To determine the pressure at which Ca4SbBr2N (I-4m2) attains a mean nearest-neighbour distance of 2.637 Å, within 0.003 Å, a series of PBEsol calculations was carried out in GPAW. Only the settings 0, 1, 2, 3 and 4 GPa can be examined, as the runs are restricted to these values.

At 2 GPa, the initial run yields 2.661 Å. Because pressure usually brings the atoms closer together, a result that is too high points to the side of the range where 4 GPa lies, and the run at that setting gave 2.635 Å. That result falls within the tolerance, which brought the search to an end.